At what biaxial strain in its plane does the band gap of Sc2GeSe4 (single layer) come to 0.65 eV, within 0.01 eV? To answer this, we ran calculations with HSE06 in VASP at a sequence of settings. Before these calculations, the crystal structures had been relaxed with r2SCAN+rVV10. Our runs are restricted to -1.5, -0.75, 0, +0.75 and +1.5 %, which means any answer must come from among these points.

Our starting point was 0 %, where the calculation gave 0.54 eV. Since the value was below the target and one run alone gave no indication of direction, we tried −0.75 % next and obtained 0.61 eV. The last two runs, joined by a straight line, point to about −1.18 %. At −1.5 %, the nearest setting we could use, the calculation gave 0.65 eV. This lies within the tolerance, so the search ended here after three runs.